The aim of this part of the work was to locate the biaxial strain in the (001) plane for which the density of TiTaNbCo9 (P4mm) equals 10.11 g/cm³ within a tolerance of 0.02 g/cm³. The calculations were carried out with PBE in VASP 6.6.1. Since runs are possible only at -2, -1, 0, +1 and +2 %, the answer is restricted to these values.

We began at 0 %, where the calculation yields 10.01 g/cm³.

It is known that stretching a crystal usually lowers its density. As the current result was too low, this pointed to -1 % as the next setting, and the run there gave 10.11 g/cm³. This is close enough to the target of 10.11 g/cm³ to fall within the tolerance, which ended the search.